## Matching the strain normal to the plane of K2NaMnF6 (I4/mmm) to a target by changing the biaxial strain in the (001) plane

This section finds the biaxial strain in the (001) plane that gives K2NaMnF6 (I4/mmm) a strain normal to the plane of 0.679 %. The tolerance is 0.200 %. MACE-MPA-0 calculations in MACE 0.3.16 are used. Only the settings -2.4, -1.2, +1.2 and +2.4 % can be used.

The search begins at +2.4 %, which gives -1.429 %. The current result is too low. It is known that a crystal that is stretched in a plane usually gets thinner across it. This points to -1.2 %, which gives 0.771 %. The target is met within the tolerance, and the search is complete.